### Selection among crystals that contain antimony by effective hole mass

This section searches 14 crystals that contain antimony for an effective hole mass of 0.990 mₑ within 0.040 mₑ, calculating one candidate at a time with PBE in VASP 6.6.1.

The band gap of each candidate is known from earlier calculations and is listed in the following table.

```json
[
  {"candidate": "Al3SbAsP", "structure": "Imm2", "band gap (eV)": 1.121},
  {"candidate": "Al4GaSb5", "structure": "I-4", "band gap (eV)": 0.936},
  {"candidate": "Al6Sb3As2P", "structure": "Pm", "band gap (eV)": 0.664},
  {"candidate": "Al12SbAs9P2", "structure": "Pm", "band gap (eV)": 1.282},
  {"candidate": "Al7Sb3As3P", "structure": "P1", "band gap (eV)": 1.287},
  {"candidate": "Cs3Sb2Cl9", "structure": "P321", "band gap (eV)": 2.406},
  {"candidate": "Ga6SbAs2P3", "structure": "C2", "band gap (eV)": 0.494},
  {"candidate": "AlGa2SbP2", "structure": "Imm2", "band gap (eV)": 0.678},
  {"candidate": "AlB4Sb2As3", "structure": "Imm2", "band gap (eV)": 0.547},
  {"candidate": "LiSn2SbO6", "structure": "R3", "band gap (eV)": 1.443},
  {"candidate": "Li5SbO", "structure": "F-43m", "band gap (eV)": 0.708},
  {"candidate": "Al3Sb2As", "structure": "P-4m2", "band gap (eV)": 0.750},
  {"candidate": "Al2SbAs", "structure": "Pmc2_1", "band gap (eV)": 0.849},
  {"candidate": "AlGaSbAs", "structure": "I2_12_12_1", "band gap (eV)": 0.540}
]
```

For crystals that contain antimony, previous calculations indicate that the effective hole mass is mostly larger where the band gap is larger. The candidates are selected on this basis.

For AlGa2SbP2, the first candidate, the calculation gives 0.161 mₑ.

This is too low, so a crystal with a larger band gap is taken next: Al7Sb3As3P, with a band gap of 1.287 eV. It gives 0.225 mₑ.

The value lies below the target. Choosing a larger band gap, the next candidate is Cs3Sb2Cl9 at 2.406 eV, giving 0.983 mₑ.

With this result the search among the crystals is complete, after three runs.